This section records a search for the biaxial strain in the (001) plane at which the mean nearest-neighbour distance of TiO2 (I4_1/amd) equals 1.953 Å to within 0.002 Å. All runs used PBEsol in VASP. Calculations are possible at -1.6, -0.8, 0, +0.8 and +1.6 % only, and at no other setting.

My first run was at 0 %, and the result is 1.930 Å. The current value is too low. From physics, stretching a crystal usually moves its atoms apart. The next setting is therefore +1.6 %, and there the value is 1.952 Å. With this result the search is finished, after two runs in total.